What thickness of a film with (110) faces gives AlP (zinc blende) a minimum direct gap of 1.30 eV, within 0.04 eV? PBEsol calculations in the unnamed code provide the answer. The choice is limited to 5.8, 9.7, 13.6 and 17.4 Å, since runs are possible only there.

The first result, at 5.8 Å, is 0.50 eV. Too low at the end of the range: the first run leaves only one side to search. Running 9.7 Å next gives 1.23 eV. Right direction, not far enough: the next run, at 17.4 Å, gives 1.46 eV. The target lies between the results at 9.7 Å and 17.4 Å, so the next run is at 13.6 Å, between them. It gives 1.32 eV. That is close enough to 1.30 eV. The search needed four runs in all.

The following table gives every run in the sequence in which it was carried out.

```
thickness (Å)	minimum direct gap (eV)
5.8	0.50
9.7	1.23
17.4	1.46
13.6	1.32
```